My aim was to find the share of Te replaced by Se for which the lattice parameter b of GeSn2Te4 (C2/m) comes to 3.96 Å with an accuracy of 0.01 Å. I did this with PBEsol in the unnamed plane-wave code. I could only run the calculations at 0, 25, 50, 75 and 100 %.

I began with a run at 25 %, which gave 4.06 Å. The first result was too high. To see which direction would bring it down, I also calculated at 50 % and got 4.03 Å. The last step went the right way but not far enough, so I went further on to 100 %. This gave 3.89 Å. A straight line through the last two runs reaches the target at about 75 %. The nearest setting I could use was 75 %, and it gave 3.96 Å. Because this result is within the tolerance of the target, I did not need any further runs.